### Finding the biaxial strain in the (001) plane at which MgZnO2 (P4/mmm) reaches a target minimum direct gap

Which biaxial strain in the (001) plane gives MgZnO2 (P4/mmm) a minimum direct gap of 2.973 eV, within 0.030 eV? Runs with PBEsol in Quantum ESPRESSO are carried out until this is settled. Calculations can be carried out only at the following settings: -3, -1.5, 0, +1.5 and +3 %.

At 0 %, the calculation yields 2.879 eV.

This lies below the target. A second run at +3 % is needed to establish the direction, and it gives 2.575 eV.

According to a straight line through the last two points, the target lies at roughly −0.9 %. At −1.5 %, the nearest available setting, the value is 2.987 eV.

With this value the target of 2.973 eV is met within the tolerance, and the search is finished.